Here the aim was a formation energy of −0.1484 eV/atom, within 0.0200 eV/atom, among 9 crystals that contain tantalum. Each candidate was calculated in turn at the optB88-vdW level in VASP.

As a starting point, the following table gives the volume per atom of each candidate from earlier calculations.

```
candidate  structure  volume per atom (Å³)
Ta3Mo5         Im-3m                16.533
Ti2Ta           P3m1                17.284
TaNbN2        P4/mmm                10.949
TaInSe4        P-6m2                24.261
TaAl2W5        P-4m2                15.888
TaCo2Ru       P4/mmm                12.947
TaPd3       P6_3/mmc                15.547
Ta3Ir          Pm-3n                17.233
TaVC2           R-3m                10.222
```

For crystals that contain tantalum, earlier results indicate that the formation energy is mostly higher where the volume per atom is larger. This served as a guide in the search.

The first candidate, Ti2Ta, gives a formation energy of 0.0710 eV/atom. Being too high, the value calls for a smaller volume per atom. For TaPd3, with 15.547 Å³, the result is −0.4444 eV/atom. Assuming a linear relation between the last two points, the target corresponds to a volume per atom of roughly 16.545 Å³. Among the candidates left, Ta3Mo5 is closest at 16.533 Å³, and it yields −0.1579 eV/atom. The search among crystals stopped here, with the sought crystal identified after three runs.